To identify the share of Pb replaced by Sn giving a lattice parameter b of 4.1038 Å (tolerance 0.0010 Å) for ZnCdPb3Se5 (Cm), we performed PBE calculations in VASP at several settings. Runs are available at 0, 33.3, 66.7 and 100 % and at no other settings.

We began at 0 %, which yields 4.1105 Å. Since the first run was made at an extreme setting and the value obtained was too high, the remaining settings all lie on one side. Of these, 66.7 % is the next, and it gives 4.0876 Å. A linear estimate based on the last two points places the target near 20 %. We therefore ran at 33.3 %, the closest setting available, and obtained 4.1032 Å. This lies within the tolerance, and the search ends here.